The task is to find the share of S replaced by Te at which Cd4SeS3 (Cm) has a lattice parameter b of 4.3792 Å, to within 0.0200 Å. The calculations use PBEsol+D3(BJ) in SIESTA. The calculations can be set up for the following settings and no others: 0, 33.3, 66.7 and 100 %.

Starting at 100 % gives 4.4923 Å.
The first result, taken at an end of the range, was too high. This leaves only one direction open. Running with 66.7 % gives 4.3910 Å.
This meets the target of 4.3792 Å within the tolerance, and the search stops.